### Which of the films that contain lead has the wanted band gap

Problem: which of 12 films that contain lead has a band gap of 2.29 eV, within 0.09 eV? The band gap is calculated with r2SCAN in VASP 6.6.1, one candidate at a time.

Given data: the mean nearest-neighbour distance of every candidate, taken from earlier calculations.

| candidate | crystal structure | film | mean nearest-neighbour distance (Å) |
|---|---|---|---|
| SnPbTeSe(11-20) | R3m | 4.4 Å | 2.83 |
| HgPbS2(11-20) | R3m | 4.1 Å | 2.44 |
| Pb5SeS4(100) | C2/m | 6.2 Å | 2.73 |
| RhPb(10-10) | P6/mmm | 18.0 Å | 2.75 |
| Ca2PbO4(010) | Pbam | 4.9 Å | 2.18 |
| Sn4PbTe4Se(100) | I4/mmm | 4.4 Å | 2.93 |
| SnPb4Te3S2(11-20) | R-3m | 6.6 Å | 2.88 |
| Y2Pd2Pb(100) | P4/mbm | 3.9 Å | 2.85 |
| Sn4PbSe5(100) | I4/mmm | 4.2 Å | 2.77 |
| MgPbS2(010) | Pmmn | 8.5 Å | 2.65 |
| MgPb3S4(10-10) | R-3m | 3.5 Å | 2.56 |
| Pb3Se2S(11-20) | P-3m1 | 8.5 Å | 2.80 |

For films that contain lead, earlier results suggest that a larger mean nearest-neighbour distance mostly comes with a smaller band gap. The candidates are picked with this in mind.

1. The first candidate is RhPb(10-10), with a band gap of 0.00 eV.
2. That is too low, so a crystal with a smaller mean nearest-neighbour distance comes next: Ca2PbO4(010), with a mean nearest-neighbour distance of 2.18 Å. It gives 2.25 eV.

The search therefore ends here, after two runs, with the crystal that reaches 2.29 eV.